Screening crystals of space group Fm-3m for a given band gap

Using PBEsol in the unnamed plane-wave code, we calculate the band gap of 12 crystals of space group Fm-3m one by one until a value of 1.77 eV, within 0.10 eV, is found. Earlier calculations provide the shortest interatomic distance of each candidate, listed as follows.

| candidate | shortest distance (Å) |
|---|---|
| Mg2Si | 2.739 |
| Li3Bi | 2.881 |
| Sr2NiMoO6 | 1.909 |
| Rb2LiTlF6 | 2.080 |
| NiSi2 | 2.334 |
| Cs2AgBiBr6 | 2.752 |
| K3MoF6 | 2.036 |
| Rb2InAgCl6 | 2.521 |
| Mg2Sn | 2.922 |
| Rb3YF6 | 2.151 |
| Mg2FeH6 | 1.550 |
| WTe2 | 2.846 |

Among crystals of space group Fm-3m, a larger shortest interatomic distance mostly goes with a smaller band gap, according to earlier results. The search uses this trend.

Mg2Sn is calculated first and gives a band gap of 0.00 eV. Since the result falls short of the target, the next candidate has a smaller shortest interatomic distance. This is Rb2InAgCl6 (2.521 Å), which gives 0.77 eV. A straight line through the last two results puts the target at a shortest interatomic distance of about 2.000 Å. Of the remaining candidates, K3MoF6 comes nearest (2.036 Å), and it gives 1.28 eV. From the last two results, a linear estimate suggests a shortest interatomic distance of about 1.570 Å. Among the remaining crystals, Mg2FeH6 (1.550 Å) is closest, and its value is 1.80 eV. This crystal is therefore the one sought, found after four runs.